# Bulk modulus among crystals of space group P6_3/mmc

To find which of 15 crystals of space group P6_3/mmc came to a bulk modulus of 122 GPa, within 10 GPa, candidates were calculated singly in the unnamed plane-wave code with r2SCAN+rVV10.

Values of mean nearest-neighbour distance from earlier calculations were available for all candidates and are given below.

| candidate | mean nearest-neighbour distance (Å) |
|---|---|
| VTe2 | 2.709 |
| Pb3BPO3 | 2.035 |
| WTe2 | 2.723 |
| WB2 | 1.934 |
| GaP | 2.239 |
| TaSe2 | 2.594 |
| BP | 1.849 |
| TaB2 | 1.953 |
| WS2 | 2.407 |
| Si | 2.349 |
| WO2 | 2.033 |
| CrB2 | 1.852 |
| InSe | 2.643 |
| InTe | 2.812 |
| VB2 | 1.870 |

Earlier results for crystals of space group P6_3/mmc showed that those with a larger mean nearest-neighbour distance mostly had a lower bulk modulus, and this guided the choice of candidates.

The search began with WB2, which gave 341 GPa.

The result was too high, so a crystal with a larger mean nearest-neighbour distance was taken next: TaSe2, whose mean nearest-neighbour distance is 2.594 Å. It gave 48 GPa.

Taking a linear estimate through the two latest results, the target corresponded to a mean nearest-neighbour distance of about 2.427 Å. WS2 came nearest with 2.407 Å and gave 60 GPa.

To raise the value, GaP was calculated next, its mean nearest-neighbour distance being 2.239 Å and thus smaller. The result was 43 GPa.

GaP went against the expected trend, moving away from the target, which showed that more than the mean nearest-neighbour distance mattered. Since the value fell short of the target, the next candidate was WO2, with a smaller mean nearest-neighbour distance of 2.033 Å. Its result was 120 GPa.

This crystal matched the target of 122 GPa, and the search was ended after five runs.